**Finding the biaxial strain in the (10-10) plane that gives InBAsP (P3m1) the wanted mean nearest-neighbour distance**

We want to find the biaxial strain in the (10-10) plane at which InBAsP (P3m1) has a mean nearest-neighbour distance of 2.1300 Å, give or take 0.0020 Å. To find it, we run PET-OMAD-S in UPET 0.3.1. We can only run the calculation at a fixed set of settings, namely -1.6, -0.8, 0, +0.8 and +1.6 %.

At 0 %, the first calculation comes out at 2.1439 Å. The value so far is too high. We know that stretching a crystal usually moves its atoms apart, so the next setting should lie on the side that corrects this. That points to -0.8 %, which gives 2.1351 Å.

A straight line through the last two results hits the target at roughly -1.26 %. The nearest setting to that is -1.6 %, which gives 2.1267 Å. Neither -1.6 % nor -0.8 % gives a result within the tolerance of the goal, even though 2.1300 Å lies between them and they are neighbours. The closer one is -1.6 %, which gives 2.1267 Å. Interpolating linearly between the two results, we would expect to reach the target at about -1.29 %.